Task: determine the biaxial strain in the (001) plane for which the strain normal to the plane of Li3Co2NiO6 (C2/m) equals -0.6 % to within 0.1 %, using PBEsol calculations in VASP 6.6.1. The runs are restricted to -1.6, -0.8, +0.8 and +1.6 %, and no other settings are available.

We start at -1.6 % and obtain 1.4 %. The value so far is too high. Since a crystal that is stretched in a plane usually gets thinner across it, the next setting to try is -0.8 %, which gives 0.7 %. Linearly, the target would lie at about +0.69 %. The closest setting available is +0.8 %. It gives -0.6 %. This is within the tolerance of the target, so the search ends here.

Below is a summary of every run, listed in the order in which it was done.

\begin{tabular}{lr}
\hline
strain (\%) & normal strain (\%) \\
\hline
-1.6 & 1.4 \\
-0.8 & 0.7 \\
0.8 & -0.6 \\
\hline
\end{tabular}